**Finding the share of Ga replaced by In at which Sc3Al3Ga5BN12 (P31m) reaches a target formation energy**

Question: what share of Ga replaced by In gives Sc3Al3Ga5BN12 (P31m) a formation energy of -0.845 eV/atom, within 0.010 eV/atom? The runs below use PBEsol as implemented in the unnamed plane-wave code. Available settings: 0, 40, 60, 80 and 100 %. Calculations at other settings are not possible.

Run one, at 0 %: -1.016 eV/atom. My first run used the setting at one end of the range, and its result came out too low. That leaves only settings on one side, so I ran 60 % next, which gives -0.851 eV/atom. This result lies within the tolerance of the target, and I stop after two runs.